This section looks among 10 crystals that contain nitrogen for one whose shear modulus lies within 5.0 GPa of 152.9 GPa. Each candidate was calculated in turn with MACE-MPA-0 in MACE. Earlier calculations provide the following values of the formation energy for the candidates.

```
candidate    structure  formation energy (eV/atom)
Ti2NbN3           Cmmm                      -1.502
In4SbP2N           R3m                       0.044
ZrTiVN3           P3m1                      -1.473
Al2PN            P-4m2                      -0.840
Hf4TiCN4           R3m                      -1.660
Y2GaInN4            Pm                      -0.824
ZrHfTiN3          C2/c                      -1.752
Sr3CaZn2N4        Amm2                      -0.627
YSc4N5            C2/m                      -1.883
Zr4Hf4SiCN6       P2/m                      -1.417
```

Earlier results for crystals that contain nitrogen show that those with a higher formation energy mostly have a lower shear modulus, and I used this to guide the choice.

1. I began with In4SbP2N, which gave 19.2 GPa.
2. As the result was below the target, the next candidate needed a lower formation energy. ZrTiVN3, with -1.473 eV/atom, gave 116.9 GPa.
3. The value was too low. YSc4N5 has a lower formation energy (-1.883 eV/atom) and gave 148.1 GPa.

With this result inside the tolerance, this crystal is the one sought, found after three runs.